Searching among crystals of space group P-3m1 for a particular formation energy

The task: find among 14 crystals of space group P-3m1 one whose formation energy is -2.09 eV/atom, within 0.08 eV/atom. I worked through the candidates one at a time with PBE in VASP 6.6.1. For every candidate, the mean atomic mass is already known:

| candidate | mean atomic mass (u) |
|---|---|
| SrMg2SnH8 | 21.9 |
| SiGeO4 | 27.5 |
| NbMo3N4 | 54.6 |
| Hf3Al2W3C4 | 99.1 |
| Hg2PbSe2S | 133.1 |
| Rb2KCr2AgO8 | 39.3 |
| Al3RhRu2 | 64.3 |
| V2GaPd2Rh | 81.2 |
| HfCu2GeO4 | 55.3 |
| AlWN2 | 59.7 |
| MoTe2O9 | 41.3 |
| AlGa2InO6 | 37.7 |
| Zr2TiN3 | 45.4 |
| NiRu5 | 94.0 |

For crystals of space group P-3m1, earlier results show a clear tendency: a higher mean atomic mass mostly comes with a higher formation energy. I let this guide the choice.

1. First up is Hf3Al2W3C4, with a formation energy of -0.46 eV/atom.
2. The value is too high, so the next candidate has a lower mean atomic mass: SiGeO4, at 27.5 u, giving -2.11 eV/atom.

So SiGeO4 it is, with -2.11 eV/atom. That took two runs.